The pressure giving Si3Ge (Pmm2) a volume per atom of 20.21 Å³ (within 0.04 Å³) is sought. Each run uses Tersoff in LAMMPS. Runs are available only at 0, 1, 2, 3 and 4 GPa.

Initial setting 0 GPa, result 20.64 Å³.

2 GPa was chosen next because pressure lowers the volume per atom and the value so far is too high. It gives 20.22 Å³. That meets the tolerance. No further runs needed.